The task is to pick out, from 16 films that contain germanium, a crystal whose ionisation energy is 9.797 eV within 0.200 eV. Candidates are run one after another with PBE0@PBE in GPAW. The crystal structures used here come from relaxations done with PBE. Table of band gaps for the candidates, taken from earlier calculations:

| candidate | crystal structure | film | band gap (eV) |
|---|---|---|---|
| Si5Ge(11-20) | P3m1 | 3.9 Å, H-capped | 3.512 |
| CdGe2Te3(11-20) | – | 13 Å, Cd at the surface | 1.489 |
| Ge3SO5(001) | – | 11 Å, S at the surface | 3.543 |
| SiGe(10-10) | wurtzite | 10.3 Å, H-capped | 2.072 |
| Ge15P2N18(0001) | – | 8 Å, P at the surface | 2.807 |
| Si3Ge(11-20) | P3m1 | 3.9 Å, H-capped | 4.315 |
| Ge3SeO5(001) | – | 11 Å, Se at the surface | 3.120 |
| SiGeO4(100) | Cmmm | 9.2 Å | 4.851 |
| GeSnN2(010) | Ima2 | 11.7 Å | 1.901 |
| Ge3N4(0001) | – | 8 Å, N at the surface | 2.581 |
| Ge4Se5S3(100) | C2 | 5.1 Å | 2.988 |
| GeO2(0001) | P3_221 | 7.7 Å | 5.097 |
| CsGeBr3(11-20) | R3m | 8.0 Å | 4.121 |
| Ge2SnN4(010) | P2_1/m | 4.8 Å | 1.380 |
| SiGeN2O(100) | P2_1 | 19.3 Å | 5.165 |
| GeSnO4(010) | P2_1/c | 9.4 Å | 3.777 |

For films that contain germanium, a larger band gap has mostly gone with a higher ionisation energy in earlier results. This guides the choice here. Began with Ge3SO5(001) and got 8.189 eV. Since the last result is too low, tried GeO2(0001) (a larger band gap, 5.097 eV) and got 10.023 eV. Linear estimate from the last two results: target near a band gap of 4.906 eV. Closest remaining candidate is SiGeO4(100) (4.851 eV). Result: 9.608 eV. Match found: this is the crystal that was looked for. Search closed.